The effective electron mass of crystals that contain aluminium: finding a suitable crystal

Our task is to find, among 11 crystals that contain aluminium, a crystal whose effective electron mass equals 0.248 mₑ within 0.020 mₑ. Calculations with r2SCAN in VASP 6.6.1 are carried out for one candidate at a time.

Earlier work has established the band gap of all candidates. The values are as follows.

```
candidate      structure  band gap (eV)
MgAl4CdO8          F-43m            4.3
AlGaCu2Se4        P222_1            1.0
Sr3AlAs3            Cmce            1.3
Al4CO4            Cmc2_1            4.4
AlGaO3            I4/mcm            1.1
La2ScAlO6           I4/m            4.0
LuAlGa2S6             R3            1.6
AlGaCu2Te2Se2         C2            0.9
CaAl2C2            P-3m1            1.1
Al2In4As3P3           Cm            1.1
SrAlSnH             P3m1            0.9
```

Among crystals that contain aluminium, a larger band gap has mostly gone together with a larger effective electron mass in earlier results. We use this tendency to choose among the candidates.

1. Starting with Al2In4As3P3, we obtain 0.091 mₑ.
2. Too low a value calls for a larger band gap. The next candidate is LuAlGa2S6, at 1.6 eV, and it yields 0.255 mₑ.

The result matches the target of 0.248 mₑ within the tolerance, so this is the crystal we were looking for.